# Adjusting the biaxial strain in the (0001) plane to set the density of InTe (P6_3/mmc)

This search aims to find the biaxial strain in the (0001) plane at which InTe (P6_3/mmc) attains a density of 5.61 g/cm³, to within 0.01 g/cm³, using PBE+D3 calculations in SIESTA. Because the runs could be performed only at -3.6, -2.4, -1.2 and 0 %, the search for the wanted value is restricted to these settings.

A first calculation at 0 % gives 5.41 g/cm³.

The value so far was too low. Because stretching a crystal usually lowers its density, the next run used -2.4 %, which gave 5.61 g/cm³. At -2.4 %, the value of 5.61 g/cm³ satisfies the target of 5.61 g/cm³, which completes the search in two runs.